## Tuning the mean nearest-neighbour distance of CsMgCl3 (R-3m) by share of Cl replaced by Br

For CsMgCl3 (R-3m), the share of Cl replaced by Br that gives a mean nearest-neighbour distance of 2.7975 Å, within 0.0090 Å, is sought with r2SCAN calculations in VASP 6.6.1. Runs can be made at 0, 11.1, 55.6, 77.8 and 100 % and at no other settings.

The search starts at 100 % and gets 2.9036 Å. The first run used the extreme setting and gave a value that is too high, so only settings on one side remain. The next is 55.6 %, which gives 2.7937 Å. That is close enough to 2.7975 Å, within tolerance, so no further run is made.